Sought among 9 crystals that contain palladium: a net spin moment per atom of 0.86 μB, within 0.05 μB. Candidates are calculated one at a time with PBE in FLEUR MaX-R8.1. Geometries come from a relaxation with PBEsol.

Known densities of states near the Fermi level of the candidates, taken from earlier calculations, are listed below.

| candidate | structure | DOS within 0.2 eV of the Fermi level (states/eV per atom) |
|---|---|---|
| FeNiPdPt | Pmmm | 0.83 |
| MnFeCoPd | Pmmm | 0.83 |
| ZnCo3PdPt3 | P4mm | 0.97 |
| MnInNiPd | F-43m | 0.57 |
| Fe2CoPd | Cmcm | 0.70 |
| Fe3Co3Pd | R3 | 0.83 |
| Ni2PdPt | R-3m | 1.45 |
| CoPd2Rh | C2/m | 1.27 |
| Fe5Co4Pd | P4/m | 0.91 |

Earlier results for crystals that contain palladium show that a higher density of states near the Fermi level mostly goes with a smaller net spin moment per atom. This guides the choice of candidates. First candidate: FeNiPdPt, 1.15 μB. The result is too high, which points to a higher density of states near the Fermi level. The next candidate is therefore ZnCo3PdPt3, with a density of states near the Fermi level of 0.97 states/eV per atom, and it gives 0.84 μB. This crystal is the one looked for, and the search ends here.